At which pressure does the Drude plasma energy of Cu (fcc) come to 9.35 eV, within 0.02 eV? Runs with PBEsol in SIESTA were made to find out. Only the settings 0, 4, 8, 12 and 16 GPa were available for the runs.

A first run at 0 GPa gave 9.26 eV. With the first run already at the end of the available settings and its result too low, only one side was left to search. The run at 8 GPa followed and gave 9.45 eV. From the last two runs, a linear estimate pointed to about 3.8 GPa. At 4 GPa, the nearest setting available, the result was 9.36 eV. The result fell within the tolerance, and no further runs were needed.